We searched for the biaxial strain in the (11-20) plane at which SiC (P6_3mc) had a density of 3.095 g/cm³, allowing a deviation of 0.007 g/cm³. All runs used MACE-MPA-0 in MACE 0.3.16. We could only run calculations at -1, 0, +1 and +2 %, so we limited the search to these settings.

We started at -1 % and got 3.196 g/cm³. At this point the value was too high. We knew that stretching a crystal usually lowers its density, so we chose +1 % as the next setting, on the side that this pointed to. It gave 3.097 g/cm³. This met the target of 3.095 g/cm³ within the tolerance, so we stopped.